This part asks at which share of Hf replaced by Zr the band gap of HfSiC2 (Cm) comes to 0.514 eV, with a tolerance of 0.004 eV. To answer this, calculations were run with PBEsol in VASP 6.6.1. Calculations can only be carried out at the following settings: 0, 25, 50, 75 and 100 %.

The first run, at 25 %, gives 0.554 eV. The value is above the target. Since a single run does not show the direction, a second run at 75 % is needed, and it gives 0.512 eV. With this value inside the tolerance, the search is finished. If the runs are interpolated, the setting for exactly 0.514 eV comes out as about 72.6 %.